**Finding a crystal with a given Young's modulus among crystals that contain potassium**

Aim of this series: pick out, from 17 crystals that contain potassium, a crystal with a Young's modulus of 50.06 GPa within 10.00 GPa, calculating one candidate at a time with MACE-MPA-0 in MACE 0.3.16. Known from previous calculations, the formation energy of the candidates was as follows.

\begin{tabular}{lrr}
\hline
candidate & structure & formation energy (eV/atom) \\
\hline
KNbO3 & R3m & -2.60 \\
CsKNa2Au4 & Pmmm & -0.26 \\
KTe2O6 & Fd-3m & -1.35 \\
K2AgBi & Cmcm & -0.34 \\
KLaTi2O6 & Fm-3m & -3.15 \\
KBaNbPbO6 & F-43m & -2.23 \\
KNbO3 & cubic perovskite & -2.59 \\
KSrTaNbO6 & F-43m & -2.88 \\
KTl2Bi3S6 & C2/m & -0.56 \\
KBiO2 & R-3m & -1.47 \\
K2NbBiO6 & Fm-3m & -1.92 \\
KLaSn2O6 & Pmm2 & -2.27 \\
KMn2As2 & I4/mmm & -0.35 \\
KSrZrNbO6 & P4/nmm & -2.97 \\
K2MnPI & Ima2 & -0.57 \\
K2TaSbO6 & Fm-3m & -2.26 \\
KAsO2 & R-3m & -1.17 \\
\hline
\end{tabular}

Among crystals that contain potassium, a higher formation energy had mostly gone with a lower Young's modulus in earlier results. The search was steered by this.

The first crystal calculated was KNbO3 (cubic perovskite), with a result of 250.68 GPa. The last result was above the target. Next was KMn2As2, chosen for its higher formation energy of -0.35 eV/atom, and it gave 52.73 GPa. Its result lay within the tolerance, so this was the crystal looked for. The search ended after two runs.